We determine the biaxial strain in the (0001) plane at which the mean nearest-neighbour distance of TaN (NiAs type) reaches 2.196 Å within 0.002 Å, using r2SCAN calculations in VASP 6.6.1. Calculations are available only at the following settings: -4.5, -3, -1.5 and 0 %.

The first run, at 0 %, gives 2.235 Å. The result so far is too high. Given that stretching a crystal usually moves its atoms apart, -3 % is chosen next and yields 2.208 Å. The linear estimate is -4.3 %. The nearest setting, -4.5 %, is calculated next and gives 2.195 Å. This lies within the tolerance, and the search ends.